## Controlling the density of Sr3Ru2O7 (I4/mmm) by biaxial strain in the (100) plane

For Sr3Ru2O7 (I4/mmm), we seek the biaxial strain in the (100) plane at which the density comes to 6.11 g/cm³ within 0.01 g/cm³, using PET-OMat-S calculations in UPET. Calculations are available only at -2.25, -1.5, -0.75 and 0 %, so the answer must be chosen from these settings.

A first calculation at 0 % yields 5.95 g/cm³.

The value so far is too low. Since stretching a crystal usually lowers its density, the next run uses -0.75 %, which gives 6.00 g/cm³.

A linear estimate from the last two results puts the target at about -2.40 %, so the run is made at -2.25 %, the closest setting available, and gives 6.11 g/cm³.

This meets the target of 6.11 g/cm³ within the tolerance, and no further runs are needed.